# Screening crystals of space group I-4m2 by volume per atom

Using PET-OMAD-S in UPET, we calculate the volume per atom of 13 crystals of space group I-4m2 one at a time until one lies within 0.800 Å³ of 10.577 Å³. The mean atomic mass of every candidate is already known and is listed below.

```
candidate,mean atomic mass (u)
ScGeSbTe4,107.1
YAlIn2N4,50.2
Mg2ZnTe3,82.8
Mg2Zn2CdSe5,68.7
InGe,93.7
AlSb,74.4
GaSb,95.7
VGaO4,30.8
WMoN,97.9
In5Sb3As2,108.9
BaCuRuAs2,90.4
InSb,118.3
Zn8Te4Se3S,81.4
```

For crystals of space group I-4m2, earlier results link a higher mean atomic mass to a larger volume per atom in most cases. The choice of candidates follows this rule. Starting with GaSb, we get 22.872 Å³. This is too high, so the next candidate has a lower mean atomic mass: YAlIn2N4, with 50.2 u. It gives 12.143 Å³. Since the value is above the target, the next choice is VGaO4, whose mean atomic mass is lower at 30.8 u. The result is 10.908 Å³. This crystal meets the target of 10.577 Å³, and the search stops here.